Target density of LiF (rock salt) and the corresponding share of Li replaced by Ag

The aim is to establish, by PBEsol calculations in VASP 6.6.1, the share of Li replaced by Ag at which the density of LiF (rock salt) equals 3.64 g/cm³ to within 0.20 g/cm³. Runs are limited to 0, 25, 50 and 100 %, and no intermediate settings are available.

The first run, at 0 %, gives 2.69 g/cm³. The first result, taken at the end of the range, falls short of the target. That leaves settings on one side only, and 25 % is tried next, giving 3.76 g/cm³. The value falls within tolerance, which concludes the search after two runs. An interpolation between the results places an exact 3.64 g/cm³ at about 22.2 %.